**Finding a crystal with a set mean nearest-neighbour distance among crystals of four elements**

Among 11 crystals of four elements, I am looking for one with a mean nearest-neighbour distance of 2.086 Å, within 0.020 Å. I calculate the mean nearest-neighbour distance one candidate at a time with PBEsol in the unnamed plane-wave code. Here is the mean atomic mass of every candidate, known in advance.

| candidate | structure | mean atomic mass (u) |
|---|---|---|
| Fe2Cu2Te3S | C2 | 81.71 |
| Mg2Ge2Sb3P | C2 | 73.77 |
| Fe7RhRe4Si4 | P-43m | 84.44 |
| Sb4PIO4 | C2/m | 70.89 |
| Sr2GaSbO6 | I4/m | 46.27 |
| Nb3Co6CuW3 | Cm | 95.95 |
| Mn3In2Re3C2 | Pmmm | 97.71 |
| NaIn2AgS4 | I-4 | 61.09 |
| V3RuCN3 | P3m1 | 38.49 |
| Cd4HgTe3Se2 | R3m | 119.10 |
| SrNb2PbO6 | Fm-3m | 57.66 |

Earlier results for crystals of four elements show that those with a higher mean atomic mass mostly have a larger mean nearest-neighbour distance, and I used this to guide my choice.

The first candidate is SrNb2PbO6, with a mean nearest-neighbour distance of 2.181 Å. Above target, so the next candidate is Sr2GaSbO6, with a lower mean atomic mass of 46.27 u. It gives 2.097 Å. This crystal is the one that matches the target of 2.086 Å, so the search is complete.